The target is a mean nearest-neighbour distance of 2.639 Å ± 0.002 Å for Pd6GeBi (R-3m). The biaxial strain in the (0001) plane is varied and each setting is evaluated with MACE-MPA-0 in MACE. Calculations are available only at the following settings: -1.5, 0, +1.5 and +3 %.

The first setting, 0 %, yields 2.649 Å. This is above the target. A second run at −1.5 % establishes the direction and gives 2.660 Å. A straight line through the last two runs reaches the target at about +1.4 %. The nearest available setting, +1.5 %, gives 2.638 Å. With this result inside the tolerance, the search concludes after three runs.